## Crystals that contain tungsten screened for a target mean nearest-neighbour distance

The question is this. Which of 9 crystals that contain tungsten has a mean nearest-neighbour distance of 1.9562 Å, within 0.0300 Å? The mean nearest-neighbour distance is calculated for one candidate at a time, with r2SCAN in the unnamed code. The table gives the mean atomic mass of each candidate. These values are known in advance.

```
candidate     structure  mean atomic mass (u)
VW3               Fm-3m                   151
WMoSi2Ge2          Amm2                    80
Nb2WCN2            Amm2                    68
ScWO4              Cmmm                    49
TaWMo2Si4Ge4       Imm2                    80
W5Mo3N8            C2/m                    82
WSi2             I4/mmm                    80
LaWO4              Cmmm                    64
WMo              P4/nmm                   140
```

Earlier results suggest a rule that holds for crystals that contain tungsten. Where the mean atomic mass is higher, the mean nearest-neighbour distance is mostly larger as well. We follow this rule in choosing candidates.

First, LaWO4 is calculated. Its mean nearest-neighbour distance is 2.0253 Å. The result lies above the target. We therefore turn to a crystal with a lower mean atomic mass: ScWO4, at 49 u. Its value is 1.9710 Å. With this result the target is met. The search ends here.